Locating a specified volume per atom among crystals that contain antimony

The search covers 14 crystals that contain antimony and stops at one whose volume per atom is 29.90 Å³, within 0.60 Å³. Calculations use LDA in CP2K, one candidate per run.

Each candidate's mean atomic mass is available in advance and appears in the table below.

| candidate | mean atomic mass (u) |
|---|---|
| AlGa3Sb4 (Cm) | 90.4 |
| GaBiSb2Te6 (R3m) | 128.8 |
| Bi2Sb2TeSe2S3 (Cm) | 104.3 |
| Na3SbAs2Cl2 (Fmm2) | 51.4 |
| InSbTe2S (R3m) | 104.8 |
| AlBSb2 (Amm2) | 70.3 |
| GaSb (P4/nmm) | 95.7 |
| ScFeSb2O6 (R3m) | 44.0 |
| Al3GaSb2As2 (Cmm2) | 68.0 |
| Sb2TeSe2 (R-3m) | 105.8 |
| Al3Ga3Sb2N4 (P3m1) | 49.1 |
| CaMg2SbAs (P3m1) | 57.1 |
| SbAsTe2Se (P2_1/m) | 106.2 |
| Al5BiSb4 (R3m) | 83.1 |

Among crystals that contain antimony, a higher mean atomic mass mostly goes with a larger volume per atom, according to earlier results. This guides the choice of candidates.

For Al3Ga3Sb2N4, the first candidate, the result is 14.94 Å³. The result lies below the target. Next is SbAsTe2Se, whose mean atomic mass of 106.2 u is higher, and the calculation gives 27.54 Å³. With the value too low, GaBiSb2Te6 follows, with a higher mean atomic mass of 128.8 u. It yields 30.23 Å³. The result is close enough to the target, and the search stops at this crystal.